The mean nearest-neighbour distance of 9 crystals of two elements is not yet known. One with 1.98 Å, within 0.02 Å, is wanted. They are calculated one at a time with optB88-vdW in SIESTA 5.4.2.

For all candidates the mean atomic mass is known in advance.

| candidate | structure | mean atomic mass (u) |
|---|---|---|
| CoIr | P4/mmm | 125.58 |
| Si3Sn | P2_1/m | 50.74 |
| RhRu2 | C2/c | 101.68 |
| SbTe4 | P4/mcc | 126.43 |
| Ag3Sn | Imm2 | 110.58 |
| MgF2 | rutile | 20.77 |
| SrO | NiAs type | 51.81 |
| SnS2 | Fd-3m | 60.94 |
| HfIr3 | Cu3Au type | 188.79 |

For crystals of two elements, earlier results link mean atomic mass and mean nearest-neighbour distance. A higher mean atomic mass usually comes with a larger mean nearest-neighbour distance. The next candidate is chosen on this basis. First comes SbTe4, with a mean nearest-neighbour distance of 2.98 Å. This is above the target. A candidate with a lower mean atomic mass is needed, and MgF2 (20.77 u) is chosen. It gives 1.99 Å. Its value meets the target of 1.98 Å. This is the crystal that was looked for.